The aim here is to find the biaxial strain in the (0001) plane for which Al2O3 (R-3c) has a density of 3.84 g/cm³, within 0.02 g/cm³, using PBE+D3(BJ) calculations in SIESTA. Runs are limited to -3, -1.5, 0, +1.5 and +3 %, and no intermediate settings are available.

We begin at −1.5 %, which gives 4.00 g/cm³. Physically, stretching a crystal usually lowers its density. As the value so far is too high, the next run was made with 0 %, which yields 3.91 g/cm³. Drawing a straight line through the two most recent points gives about +1.2 % for the target. The closest setting we can use is +1.5 %, and it yields 3.83 g/cm³. The result is within the tolerance of the target value, so no further runs are needed.